This search covers 8 crystals that contain nitrogen, and the aim is a band gap of 1.57 eV within 0.10 eV. Candidates are calculated one by one with TPSS in VASP. Structures used here come from an earlier relaxation with rev-vdW-DF2.

The following table gives the mean atomic mass of each candidate, which is already known.

| candidate | structure | mean atomic mass (u) |
|---|---|---|
| InBN2 | R32 | 38.4 |
| AlB2N3 | Cmcm | 15.1 |
| B6SbN5 | R32 | 21.4 |
| Ga2PN | P-3m1 | 46.1 |
| B6PN5 | R32 | 13.8 |
| B6AsN5 | R32 | 17.5 |
| MgInH2N | P-6m2 | 31.0 |
| AlB5N6 | Amm2 | 13.8 |

Among crystals that contain nitrogen, a higher mean atomic mass has mostly gone with a smaller band gap in earlier results. The choice of candidates follows this trend.

A first calculation, for AlB2N3, yields a band gap of 2.61 eV. Too high. Next comes B6SbN5, whose mean atomic mass is higher, at 21.4 u, and its result is 0.83 eV. Drawing a straight line through the two latest results gives a mean atomic mass of about 18.8 u. Among the remaining crystals, B6AsN5 (17.5 u) is nearest, with a result of 1.64 eV. Here the search stops, since this crystal meets the target within the tolerance.